For HfNiGe (half-Heusler), we search for the biaxial strain in the (001) plane that brings the mean nearest-neighbour distance to 2.5297 Å, accepting any result within 0.0020 Å. All runs use PBE in GPAW 26.7.0. Runs are available at -2, -1, 0, +1 and +2 % and at no other settings.

We begin at 0 % and obtain 2.5406 Å.
The value obtained so far is too high. Since stretching a crystal usually moves its atoms apart, the next run uses -1 %, which gives 2.5304 Å.
With this result inside the tolerance, we stop after two runs.